## Selecting by minimum optical phonon frequency among crystals of space group R3m

I sought, among 15 crystals of space group R3m, a crystal with a minimum optical phonon frequency of 58 cm⁻¹ within 6 cm⁻¹. The minimum optical phonon frequency was computed with PBE in VASP, one candidate at a time. The table below gives the bulk modulus for each candidate, as obtained in earlier calculations.

```
candidate   bulk modulus (GPa)
Al2PN                    109.1
GaAlSb2                   47.1
Zr2Co2BiSb               127.0
TiMoN                    225.8
CuAgCl2                   36.1
GaInBiAs                  42.1
BaYbPBr                   31.1
GaInAs2                   53.1
BiSb                      31.8
Al2TeC                    60.5
CrAgS2                    78.3
Cd3Hg2Te5                 34.6
Y2ScAlN4                 179.0
Bi3Sb5                    33.5
GaAlN2                   182.5
```

In earlier results for crystals of space group R3m, the bulk modulus and the minimum optical phonon frequency have mostly risen together, a higher bulk modulus going with a higher minimum optical phonon frequency. I follow this trend in picking the next candidate.

A first calculation, for TiMoN, gives 191 cm⁻¹. This is too high, so I turned to a crystal with a lower bulk modulus: Al2TeC, whose bulk modulus is 60.5 GPa. It gives 110 cm⁻¹. The result is above the target. Moving to a lower bulk modulus, I took BiSb, at 31.8 GPa, which gives 90 cm⁻¹. Since the value exceeds the target, the next candidate should have a lower bulk modulus. I chose BaYbPBr (31.1 GPa) and obtained 57 cm⁻¹. I stop here, since this crystal meets the target of 58 cm⁻¹.